Target: a minimum direct gap of 0.91 eV for AlIn4N5 (C2/m), within 0.02 eV, reached by adjusting the biaxial strain in the (001) plane. Each run is a PBEsol calculation in VASP. Only the settings -2, -1, 0, +1 and +2 % can be used for runs.

At 0 %, the first result is 0.82 eV. This lies below the target. For a second point, the run at −2 % gives 1.00 eV. A straight line through the two latest results meets the target at about −1.0 %. The setting −1 % is taken as nearest and gives 0.91 eV. This result lies within the tolerance, so no further runs are needed. Total: three runs.